# The ionisation energy of films with (001) faces and a search for a target value

Using PBE in the unnamed code, I calculate the ionisation energy of one candidate at a time until one of 10 films with (001) faces reaches 6.6 eV, within 0.2 eV.

From earlier calculations I already know the mean nearest-neighbour distance of each candidate:

\begin{tabular}{lrrr}
\hline
candidate & crystal structure & film & mean nearest-neighbour distance (Å) \\
\hline
ScN(001) & – & 11 Å, Sc at the surface & 2.204 \\
PbSe(001) & rock salt & 9.4 Å & 3.011 \\
SiGeO4(001) & P2\_1 & 21.4 Å & 1.660 \\
PbSeO3(001) & P2\_1/m & 19.2 Å & 1.884 \\
SrMoO4(001) & I4\_1/a & 12.2 Å & 1.915 \\
ZnSnO3(001) & C2/m & 22.9 Å & 1.993 \\
YSc2N3(001) & Cmcm & 7.0 Å & 2.216 \\
Mg2ZnO3(001) & Immm & 4.5 Å & 2.096 \\
MgTe(001) & rock salt & 14.9 Å & 2.920 \\
In2WO6(001) & P4\_2/mnm & 4.8 Å & 1.980 \\
\hline
\end{tabular}

Among films with (001) faces, a larger mean nearest-neighbour distance mostly goes with a lower ionisation energy, as earlier results show. This tells me which candidate to try.

The first candidate is Mg2ZnO3(001). Its ionisation energy comes out as 3.9 eV. Too low, so the next candidate should have a smaller mean nearest-neighbour distance. I pick SiGeO4(001), with 1.660 Å, which gives 8.1 eV. A linear estimate based on the last two results points to a mean nearest-neighbour distance of about 1.816 Å. With 1.884 Å, PbSeO3(001) is the closest candidate left. It gives 5.7 eV. The search ends without a match. The rule that guided it, together with the results so far, places the wanted mean nearest-neighbour distance between 1.660 Å and 1.884 Å, and I have no untried candidate in that interval. Of the crystals I computed, PbSeO3(001) came closest at 5.7 eV.